# Locating a target elastic constant C44 within a set of crystals that contain tungsten

Among 14 crystals that contain tungsten, we searched for one with an elastic constant C44 of 121.3 GPa, within 3.0 GPa, calculating one candidate at a time with MACE 0.3.16 at the MACE-MPA-0 level.

Earlier calculations provide the volume per atom for every candidate, as summarized below.

\begin{tabular}{lr}
\hline
candidate & volume per atom (Å³) \\
\hline
Ti2CoCu3W2 (I4mm) & 13.9 \\
TaNb2WC4 (P4/mmm) & 11.1 \\
TaW (CsCl type) & 17.1 \\
PtW3 (Pm-3n) & 15.5 \\
VWGe4 (P4/mmm) & 15.2 \\
AlW4C3 (P6\_3/mmc) & 11.7 \\
TiCr2WC2 (P4mm) & 10.8 \\
HfWSnC (R3m) & 16.0 \\
Ti3W2Si3 (P6\_3/mcm) & 15.3 \\
TaWMoN3 (P-6) & 10.8 \\
AlGaW4C2 (P-6m2) & 13.2 \\
NiW3 (Cu3Au type) & 14.6 \\
ZrNbWC3 (P3m1) & 11.5 \\
TaVRuW (F-43m) & 15.4 \\
\hline
\end{tabular}

Among crystals that contain tungsten, a larger volume per atom has mostly gone with a lower elastic constant C44 in earlier results, and the choice of candidates is guided by this.

The first candidate is TaVRuW, with a calculated elastic constant C44 of 90.5 GPa.

The value lies below the target, and the next candidate, Ti2CoCu3W2, has a smaller volume per atom of 13.9 Å³. It yields 71.6 GPa.

Contrary to the rule of thumb, the result for Ti2CoCu3W2 moved away from the target, which shows that the volume per atom alone does not determine the outcome. With the result below the target, we turned to TiCr2WC2, whose volume per atom of 10.8 Å³ is smaller, and found 121.9 GPa.

After three runs, TiCr2WC2 yields 121.9 GPa, which satisfies the target.